At which share of P replaced by Sb does GaInP2 (R3m) attain a lattice parameter c of 19.9273 Å, within a tolerance of 0.1000 Å? Calculations with SevenNet-l3i5 in SevenNet 0.13.0 are used to answer this. The set of admissible settings is restricted to 0, 25, 50, 75 and 100 %.

An initial calculation at 75 % yields 21.6993 Å. The value exceeds the target, but one run alone does not indicate the direction of change. A second calculation at 25 % gives 20.5054 Å. Fitting a straight line to the two most recent runs gives an estimate of about 1 %. The nearest setting that can be used is 0 %, where the result is 19.8829 Å. The result matches the target within the tolerance, and the workflow stops after three runs.